This section determines, by optB88-vdW calculations in VASP, the biaxial strain in the (0001) plane for which the volume per atom of PtSn (NiAs type) is 20.29 Å³, within 0.04 Å³. Runs are restricted to the settings -3.6, -2.4, -1.2 and 0 %.

The search begins at 0 %, where the result is 20.90 Å³. At this stage the result was too high. It is known that stretching a crystal usually gives it more volume. Accordingly, the search moved to −1.2 %, where the calculated value was 20.56 Å³.

A straight line through the last two runs reaches the target at about −2.2 %. The nearest available setting, −2.4 %, gives 20.26 Å³. This result lies within the tolerance, and the search ended.